We look for a crystal with a minimum direct gap of 3.057 eV, give or take 0.080 eV, among 8 crystals of space group Pmm2. The calculations use PBE+U in SIESTA and are done for one candidate at a time. These calculations start from structures that had already been relaxed with PBE. The following table gives the known mean atomic mass of each candidate.

```
candidate   mean atomic mass (u)
Ca2TiSnO6                   34.3
Sr2TiSnO6                   43.8
Ba2TiSnO6                   53.7
HfTiPb2Se6                 111.5
Sr2ZrTiO6                   41.0
HfTiPb2S6                   83.3
BaSrHf2O6                   67.8
HfSnPb2O6                   80.8
```

For crystals of space group Pmm2, earlier results suggest that the minimum direct gap tends to be smaller when the mean atomic mass is higher. We let this guide the search. Our first choice is Sr2TiSnO6, which gives 2.835 eV. Too low. We therefore choose Sr2ZrTiO6, whose mean atomic mass is lower (41.0 u), and find 3.076 eV. That matches the target of 3.057 eV, and the search is complete.